At which strain along [0001] under uniaxial stress does the transverse strain of Si9Ge (R3m) reach −0.263 %, within 0.030 %? Calculations with PET-OMAD-S in UPET answer this. Values are available at -1.6, -0.8, +0.8 and +1.6 %. Other settings have no entries.

We start at −1.6 %. This gives 0.346 %.

The current value is too high. The next setting is +0.8 %, because a crystal that is stretched in one direction usually shrinks across it. The result is −0.167 %.

The last two runs give a linear estimate of about +1.25 %. The next run is at +1.6 %, the nearest available setting. It gives −0.328 %.

The search ends without a match. The target, −0.263 %, falls between the results for +0.8 % and +1.6 %. These are neighbouring settings, but neither is close enough. +1.6 % comes closest, at −0.328 %. Linear interpolation puts the target near +1.28 %.

The following table gives every run in order.

\begin{tabular}{lr}
\hline
strain (\%) & transverse strain (\%) \\
\hline
-1.6 & 0.346 \\
0.8 & -0.167 \\
1.6 & -0.328 \\
\hline
\end{tabular}